**Finding a crystal with a given elastic constant C11 among crystals that contain platinum**

Here the question is which of 11 crystals that contain platinum reaches an elastic constant C11 of 200.1 GPa, give or take 7.0 GPa. The elastic constant C11 is computed for one candidate at a time, with SevenNet-0 in SevenNet. Earlier calculations provide the volume per atom of all candidates, listed here.

| candidate | structure | volume per atom (Å³) |
|---|---|---|
| Fe5Ni2Pt3 | P4/mmm | 12.87 |
| FePt | P4/mmm | 14.05 |
| BeNiPt2 | P4/mmm | 12.78 |
| Mg2GaPt | F-43m | 16.42 |
| Mn2FePt9 | P4/mmm | 15.05 |
| Sr2Pt3O8 | R-3m | 14.68 |
| Zr6Ga2Pt | P-62m | 20.95 |
| Fe5CoCuPt | P4/mmm | 12.36 |
| Ni3PtSi2 | P-3m1 | 11.94 |
| NiPtGe3 | P3m1 | 16.44 |
| La2PdPtBi2 | R3m | 28.28 |

For crystals that contain platinum, earlier results suggest that the elastic constant C11 is mostly lower where the volume per atom is larger. We use this as a guide. Zr6Ga2Pt is the first candidate. Its result is 122.2 GPa. The result lies below the target, so we pick NiPtGe3, whose volume per atom of 16.44 Å³ is smaller. Its result is 123.1 GPa. The result is too low. Going to a smaller volume per atom leads us to Ni3PtSi2 (volume per atom 11.94 Å³), with a result of 274.4 GPa. We next take FePt, whose volume per atom of 14.05 Å³ is closest to the linear estimate of 14.15 Å³ from the last two results. It gives 219.7 GPa. A linear estimate from the last two results places the target near a volume per atom of 14.81 Å³. The nearest remaining candidate is Sr2Pt3O8 (14.68 Å³), which yields 196.0 GPa. This crystal meets the target within the tolerance, and no further candidates need to be checked.